**Which of the crystals that contain chlorine has the wanted effective electron mass?**

Among 10 crystals that contain chlorine, the one with an effective electron mass of 0.295 mₑ is to be found, to within 0.020 mₑ. The candidates are calculated one at a time in the unnamed code with PBEsol. The minimum direct gap of each candidate is known from earlier calculations and is listed in the following table.

```
candidate,minimum direct gap (eV)
Cs2Pb2IBr2Cl3 (Pmm2),1.524
Cs4ZrGeCl12 (R-3m),2.564
CdHClO (P6_3mc),2.437
Na3LiAgBr2Cl3 (Imm2),2.953
Na3BrCl2 (P-6m2),3.848
Ba2ClF3 (R3m),5.974
KNa2Cl3 (Immm),4.882
Ba5Br8Cl2 (P4/n),4.339
Rb4Br3Cl (Im-3m),4.196
Cs2Ba2Br3Cl3 (Pmm2),4.205
```

Earlier results for crystals that contain chlorine show that those with a larger minimum direct gap mostly have a larger effective electron mass. This is used to guide the choice of the next candidate.

A value of 1.092 mₑ is obtained for Cs4ZrGeCl12, the first candidate. A smaller minimum direct gap should bring the value down, so Cs2Pb2IBr2Cl3 is chosen, with 1.524 eV. Its result is 0.256 mₑ. This result is too low, so a crystal with a larger minimum direct gap is chosen next: CdHClO, whose minimum direct gap is 2.437 eV. It gives 0.302 mₑ. This crystal is therefore the one that was looked for, and the search is complete.